We look for a crystal with a Debye temperature of 630 K, within 20 K, among 9 crystals of three elements, calculating one candidate after another with SevenNet-l3i5 in SevenNet.

Here are the candidates alongside their mean nearest-neighbour distance, as found in earlier calculations.

```
candidate  structure  mean nearest-neighbour distance (Å)
FeRu2Bi      Heusler                               2.7493
TiSnC2          R-3m                               2.2594
MnAlSn        P4/nmm                               2.6210
Sc6AlN7         C2/m                               2.1832
TaNbB4          Immm                               2.0138
TaTeF2        P4/mmm                               2.2217
Mg4SiGe       P4/mmm                               2.7593
Y4AlN5          R-3m                               2.3692
InCuSn          P3m1                               2.7613
```

For crystals of three elements, past results indicate that the mean nearest-neighbour distance and the Debye temperature tend to move in opposite directions. A larger mean nearest-neighbour distance therefore points to a lower Debye temperature, which informs the next choice. Beginning with Mg4SiGe, we obtain a Debye temperature of 372 K. The last result is too low. Going to a smaller mean nearest-neighbour distance means Y4AlN5, with 2.3692 Å, and its result is 517 K. A linear estimate from the two latest results places the target at about 2.0652 Å in mean nearest-neighbour distance. TaNbB4, at 2.0138 Å, is the closest remaining candidate, giving 630 K. This is the crystal being sought, so the search ends here.